A chosen in-plane stress for WSnO5 (Amm2), reached by varying the biaxial strain in the (010) plane

At which biaxial strain in the (010) plane does the in-plane stress of WSnO5 (Amm2) reach 3.07 GPa, within 0.80 GPa? Calculations with MACE-MPA-0 in MACE 0.3.16 should answer this. Keep in mind that runs are restricted to -2, -1, +1 and +2 %.

Run one is at -1 % and yields -4.16 GPa.

So far the result is too low. We know that more stretching needs more tensile stress. That points to +2 %, which gives 6.78 GPa.

A linear estimate from the last two points puts the target near +1.0 %. We run the closest available setting, +1 %, and get 3.63 GPa.

This meets the target, and we stop.